Among 14 crystals that contain iron, we want one with an elastic constant C33 of 338.89 GPa, accepting a deviation of up to 10.00 GPa. The candidates are run one by one with PET-OMat-S in UPET. For each candidate, the volume per atom is known from previous calculations, as listed below.

<table>
<tr><th>candidate</th><th>volume per atom (Å³)</th></tr>
<tr><td>Zr2FeCu3 (R-3m)</td><td>14.79</td></tr>
<tr><td>Fe2CoNi2 (R3m)</td><td>11.14</td></tr>
<tr><td>ZrHfAl2Fe2 (P-62m)</td><td>15.59</td></tr>
<tr><td>LaFe3Si2 (P6/mmm)</td><td>14.81</td></tr>
<tr><td>Ga2FePt4Re (R-3m)</td><td>15.25</td></tr>
<tr><td>FeNiIr2 (P-6m2)</td><td>12.79</td></tr>
<tr><td>FeCoN2 (P-4m2)</td><td>9.51</td></tr>
<tr><td>ZrFe2Ge2 (I4/mmm)</td><td>14.97</td></tr>
<tr><td>BaFe2SnO6 (P4/mmm)</td><td>12.33</td></tr>
<tr><td>FeCoB2 (I-4m2)</td><td>7.90</td></tr>
<tr><td>FeCoNi2 (P-3m1)</td><td>10.99</td></tr>
<tr><td>La2FeCoSi2 (P-4m2)</td><td>19.89</td></tr>
<tr><td>Fe4Si3Sn (R3)</td><td>12.39</td></tr>
<tr><td>FeNi6Pt (P4/mmm)</td><td>11.56</td></tr>
</table>

Within crystals that contain iron, earlier results link a larger volume per atom to a lower elastic constant C33 in most cases. This relation shapes the choice of candidates.

A first run for LaFe3Si2 yields 176.81 GPa. That is too low, so the next candidate should have a smaller volume per atom. We chose FeCoNi2, whose volume per atom is 10.99 Å³, and it gives 356.28 GPa. A straight line through the last two results puts the target at a volume per atom of about 11.36 Å³. Of the remaining candidates, FeNi6Pt (11.56 Å³) comes nearest, and it gives 270.17 GPa. The target lies higher, so we went to a crystal with a smaller volume per atom: Fe2CoNi2, at 11.14 Å³, which gives 333.69 GPa. That matches the target of 338.89 GPa within the tolerance, and the search ends after four runs.